**Density among crystals that contain selenium**

We look among 11 crystals that contain selenium for one with a density of 3.4 g/cm³, within 0.1 g/cm³. Each candidate is calculated separately with r2SCAN in VASP 6.6.1.

The mean atomic mass is already known for every candidate and is listed below.

| candidate | structure | mean atomic mass (u) |
|---|---|---|
| ZnCd2Hg3Te3Se3 | Cm | 126 |
| TiSeS | I2_12_12_1 | 53 |
| Mg4CdSe3S2 | I-4m2 | 51 |
| Pt2Te2SeS | Pm | 126 |
| Ge5Te4Se | I4/mmm | 95 |
| ScGa2InSe6 | P-3m1 | 77 |
| ScTlSe2 | R-3m | 102 |
| AlInAg2Se4 | Pm | 84 |
| Cd3HgSe2S2 | Cm | 95 |
| CaCu2GeSe4 | I-42m | 69 |
| Sn6SeS5 | P-3m1 | 79 |

Earlier results for crystals that contain selenium show that those with a higher mean atomic mass mostly have a higher density. We use this to decide which candidate to try next.

1. We start with ScGa2InSe6 and obtain 5.2 g/cm³.
2. The value exceeds the target. Next is Mg4CdSe3S2, with a lower mean atomic mass, namely 51 u. The calculation gives 3.4 g/cm³.

We have found the crystal we were looking for, after two runs.